The target is a transverse strain of 0.185 % for SiGe (R-3m), within 0.040 %, and the setting to be found is the strain along [11-20] under uniaxial stress. All runs use PET-OMat-S in UPET. Runs are possible at -2, -1, +1 and +2 % and at no other setting.

Starting at +1 %, the calculation gives -0.205 %. With the result too low, the choice of the next setting follows from the fact that a crystal that is stretched in one direction usually shrinks across it. Running -2 % gives 0.362 %.

A straight line through the last two runs reaches the target at about -1.1 %. The nearest available setting is -1 %, which gives 0.175 %. With this result inside the tolerance, the search for 0.185 % is complete after three runs.

For reference, all runs are collected in the following table in the order they were made.

| strain (%) | transverse strain (%) |
|---|---|
| 1 | -0.205 |
| -2 | 0.362 |
| -1 | 0.175 |